The task is to find the pressure giving TaVMoSi6 (P2) a lattice parameter c of 4.6606 Å, to within 0.0030 Å. Runs are done with PBE in VASP. The available settings are limited to 0, 1.5, 3 and 6 GPa.

Starting at 3 GPa gives 4.6547 Å. So far the result is too low, and pressure usually shortens the lattice parameters. The search therefore moves to 1.5 GPa, giving 4.6677 Å. The search ends without a match. Between the neighbouring settings 1.5 GPa and 3 GPa the result crosses 4.6606 Å, but neither falls within tolerance. 3 GPa comes closest, with 4.6547 Å, and a straight line between the two gives about 2.3 GPa.